Among 9 films with (010) faces, I looked for one with an electron affinity of 0.913 eV, within 0.090 eV, calculating one at a time with HSE06 in Quantum ESPRESSO. Relaxation of the structures was done earlier, with r2SCAN. Earlier calculations already give the band gap of every candidate, listed below.

```json
[
  {"candidate": "TiSiO4(010)", "crystal structure": "Pmc2_1", "film": "15.3 Å", "band gap (eV)": 4.72},
  {"candidate": "La3SiI5(010)", "crystal structure": "P-1", "film": "8.7 Å", "band gap (eV)": 1.00},
  {"candidate": "CsCN(010)", "crystal structure": "Amm2", "film": "14.4 Å", "band gap (eV)": 5.87},
  {"candidate": "Sr2PdO3(010)", "crystal structure": "Immm", "film": "6.0 Å", "band gap (eV)": 0.45},
  {"candidate": "NaHS(010)", "crystal structure": "P2_1/m", "film": "9.0 Å", "band gap (eV)": 4.21},
  {"candidate": "YScO3(010)", "crystal structure": "P2_1/m", "film": "5.6 Å", "band gap (eV)": 4.17},
  {"candidate": "CaC2(010)", "crystal structure": "C2/c", "film": "8.2 Å", "band gap (eV)": 3.43},
  {"candidate": "TiO2(010)", "crystal structure": "Pbca", "film": "9.2 Å", "band gap (eV)": 4.10},
  {"candidate": "Sr3P4(010)", "crystal structure": "Fdd2", "film": "8.6 Å", "band gap (eV)": 1.68}
]
```

For films with (010) faces, previous results suggest that the band gap and the electron affinity mostly move in opposite directions. Candidates with a larger band gap should therefore have a smaller electron affinity, and I chose on that basis.

First up was Sr2PdO3(010), with a result of 3.498 eV. That is too high, so the next candidate needed a larger band gap: NaHS(010), with 4.21 eV. It gave 1.933 eV. To bring the value down, I chose CsCN(010), with a larger band gap of 5.87 eV, and it gave 0.899 eV. This one fits, and the search ended after three runs.